I want to find, among 10 crystals that contain gallium, one with a minimum direct gap of 0.95 eV within 0.07 eV. Each candidate is calculated separately with LDA in GPAW 26.7.0. The geometries come from a prior relaxation with PBE.

I use the known mean atomic mass of the candidates, given in the following table.

```
candidate   structure  mean atomic mass (u)
AlGa4P5            Cm                    46
Al3Ga2As5        Imm2                    60
Ga2Cd3SnO8         Cm                    52
Ga2HgTe4          I-4                   121
AlGa3O6            Cm                    33
GaAuGeSe4         I-4                    94
LaScGaN3         P3m1                    49
Ga2InB3N6        P3m1                    31
GaIn3P4         P-43m                    67
YGaIn2O6           R3                    48
```

Among crystals that contain gallium, a higher mean atomic mass has mostly gone with a smaller minimum direct gap in earlier results, and this guides my choice.

My first choice is GaAuGeSe4, which gives 0.42 eV. To bring the value up I need a lower mean atomic mass, so I calculate Al3Ga2As5 (60 u) and find 0.90 eV. With 0.90 eV, Al3Ga2As5 is close enough to 0.95 eV. The search took two runs.